On the strain along [111] under uniaxial stress required for a prescribed volume per atom of Cr3GaN (Pm-3m)

This study seeks the strain along [111] under uniaxial stress that brings the volume per atom of Cr3GaN (Pm-3m) to 10.88 Å³, within 0.01 Å³, by means of PET-OMAD-S calculations with UPET. The available runs are restricted to settings of -1.5, 0, +1.5 and +3 %.

We begin at 0 %, which gives 10.77 Å³. The value obtained so far is too low. Since stretching a crystal usually gives it more volume, the next run used +1.5 %, which gave 10.82 Å³.

A linear estimate from the last two runs gives about +3.3 %. The nearest setting that can be used is +3 %, yielding 10.88 Å³. This value lies within the tolerance, and the search therefore ends after three runs.